MoSeS (P-6m2): the biaxial strain in the (0001) plane that gives a minimum direct gap of 1.03 eV within 0.03 eV is sought. Each run uses LDA in CP2K. Runs are possible only at -2, -1, 0, +1 and +2 %.

The starting run, at 0 %, yields 0.89 eV.

The value falls short of the target. A probe at -1 % returns 1.03 eV. This result is close enough to 1.03 eV, and the search ends.